# Screening of crystals that contain hafnium for formation energy

Calculations with PBEsol in SIESTA 5.4.2, made for one candidate at a time, are used to identify which of 9 crystals that contain hafnium has a formation energy of -2.95 eV/atom, within 0.10 eV/atom. For each candidate, the mean nearest-neighbour distance is known from earlier calculations and is given here.

| candidate | mean nearest-neighbour distance (Å) |
|---|---|
| HfSi2O6 (C222) | 1.663 |
| HfTi2NbSi8 (Amm2) | 2.516 |
| Zr3HfSi4 (Pmm2) | 2.712 |
| HfW3O8 (P1) | 2.029 |
| NaLaHf2O6 (P4/mmm) | 2.191 |
| HfTiZnPd (P4/mmm) | 2.744 |
| Hf3WO8 (C2/m) | 2.034 |
| La2ScHf (Pmm2) | 3.342 |
| Hf2Hg (I4/mmm) | 3.003 |

Earlier results for crystals that contain hafnium show that those with a larger mean nearest-neighbour distance mostly have a higher formation energy, and this guides the choice.

1. Calculation begins with HfTiZnPd, which gives -0.39 eV/atom.
2. Since the result exceeds the target, the next candidate is HfW3O8, with a smaller mean nearest-neighbour distance of 2.029 Å. Its result is -2.21 eV/atom.
3. A straight line through the last two results places the target at a mean nearest-neighbour distance of about 1.738 Å. Of the remaining candidates, HfSi2O6 comes closest (1.663 Å), and it gives -2.89 eV/atom.

Since its value falls within the tolerance, this crystal is the one sought.